The question is at which biaxial strain in the (0001) plane the density of SrCaNCl (R3m) reaches 3.50 g/cm³, within 0.01 g/cm³. I approached it with PBEsol calculations in SIESTA. Please keep in mind that only 0, +1.2, +2.4 and +3.6 % can be computed. Intermediate settings are not accessible.

At 0 %, the calculation gives 3.60 g/cm³. At this point the result is too high. It is known that stretching a crystal usually lowers its density, so the search moves to +1.2 %. This gives 3.54 g/cm³. Linearly, the target would be reached at about +2.0 %. The nearest setting available is +2.4 %, and it yields 3.48 g/cm³. This concludes the search without success. The results for +1.2 % and +2.4 % lie on either side of the target of 3.50 g/cm³, and no setting exists between them, but both miss the tolerance. Closest is +2.4 %, which gives 3.48 g/cm³. Linear interpolation puts the target at approximately +2.0 %.